We look for the pressure that brings the minimum optical phonon frequency of FeS2 (Pnnm) to 221.24 cm⁻¹ (tolerance 0.60 cm⁻¹), calculating with PBEsol in VASP. Only the settings 0, 5, 10 and 15 GPa are available for runs.

The first run, at 0 GPa, gives 209.02 cm⁻¹.

5 GPa is tried next and gives 213.70 cm⁻¹. It was the only direction left, because the first run used an extreme setting and its value was too low.

A linear estimate from the last two points puts the target near 13.1 GPa. We run at 15 GPa, the closest setting, and get 220.94 cm⁻¹.

That is close enough to the target of 221.24 cm⁻¹, and no further runs are needed.